Task: tune the pressure until TaAgRu2 (Heusler) has a mean nearest-neighbour distance of 2.6348 Å, within 0.0030 Å. All runs are PBEsol in VASP. The available settings are limited to 0, 5, 10, 15 and 20 GPa, and the answer must be sought among these.

At 0 GPa the first run comes out at 2.6962 Å. With the value too high and knowing that pressure usually brings the atoms closer together, we step over to 10 GPa. That run gives 2.6630 Å. Going by a linear estimate, about 18.5 GPa. The nearest setting is 20 GPa, giving 2.6349 Å. That is within the tolerance, so the search stops here after three runs.